## Adjusting biaxial strain in the (001) plane to reach a chosen strain normal to the plane in Mn2Ir2SiSn (Pmn2_1)

Target: a strain normal to the plane of 1.1 % for Mn2Ir2SiSn (Pmn2_1), within 0.2 %. To get there, the biaxial strain in the (001) plane is changed and each run is calculated in VASP with PBE. We can set up runs at -2, -1, +1 and +2 % and at no other setting.

The first setting tried is +1 %, which gives -1.0 %.
Current value too low. As a crystal that is stretched in a plane usually gets thinner across it, -1 % is the setting to try now. It gives 1.0 %.
This meets the target of 1.1 %. Search ends.